### Screening crystals of space group Imm2 that contain selenium for one particular longitudinal speed of sound

Here are 11 crystals of space group Imm2 that contain selenium. We want one whose longitudinal speed of sound comes to 4.1 km/s, within 0.1 km/s. Candidates are calculated one after another with Stillinger-Weber in LAMMPS. Each candidate's mean nearest-neighbour distance is already known from past calculations. The table gathers them in one place.

| candidate | mean nearest-neighbour distance (Å) |
|---|---|
| Zn5TeSeS3 | 2.414 |
| Cd3Te2Se | 2.688 |
| Hg5Te2Se2S | 2.647 |
| Zn3SeS2 | 2.375 |
| Zn5SeS4 | 2.357 |
| Hg3TeSeS | 2.621 |
| Hg5TeSe3S | 2.626 |
| Cd5Te4Se | 2.732 |
| Hg3SeS2 | 2.552 |
| ZnCd4Te3Se2 | 2.673 |
| Hg5TeSe4 | 2.650 |

Past calculations on crystals of space group Imm2 that contain selenium point to a trend. A larger mean nearest-neighbour distance mostly comes with a lower longitudinal speed of sound. This guides the choice of candidates. The first candidate is Hg5Te2Se2S. Its longitudinal speed of sound comes out at 3.0 km/s. The result falls short. We turn to a crystal with a smaller mean nearest-neighbour distance: Hg3SeS2, at 2.552 Å. Its result is 3.4 km/s. The last two results define a straight line. It reaches the target at a mean nearest-neighbour distance of roughly 2.386 Å. Zn3SeS2, at 2.375 Å, is the nearest candidate left, and it gives 5.3 km/s. That is too high, so the next candidate should have a larger mean nearest-neighbour distance. The choice is Zn5TeSeS3, whose mean nearest-neighbour distance is 2.414 Å. It gives 5.1 km/s. The search ends here without a match. Judging by the results so far and the rule that guided the search, the wanted crystal should have a mean nearest-neighbour distance between 2.414 Å and 2.552 Å. None of the untried candidates falls in that range. The closest result came from Hg3SeS2, with 3.4 km/s.